# Minimum direct gap of Cd2GeSnO6 (R3) as a function of biaxial strain in the (0001) plane

Goal: find the biaxial strain in the (0001) plane at which the minimum direct gap of Cd2GeSnO6 (R3) equals 0.750 eV to within 0.010 eV. Method: LDA calculations in CP2K 2026.2. All structures had first been relaxed with PBE. The properties were then calculated with another method. For this question, the set of allowed settings is fixed: 0, +0.8, +1.6 and +2.4 %.

Starting at 0 %, the calculation gives 0.999 eV.

The result of the first run, made at the edge of the range of settings, was above the target. This leaves settings on one side only. Of these, +1.6 % is run next, with the result 0.841 eV.

A linear estimate from the last two runs puts the target near +2.52 %. We use the closest available setting, +2.4 %. It gives 0.748 eV.

This is within the tolerance, so the search ends.

The runs described in this section appear in the table below, in the order in which they were carried out.

<table>
<tr><th>strain (%)</th><th>minimum direct gap (eV)</th></tr>
<tr><td>0</td><td>0.999</td></tr>
<tr><td>1.6</td><td>0.841</td></tr>
<tr><td>2.4</td><td>0.748</td></tr>
</table>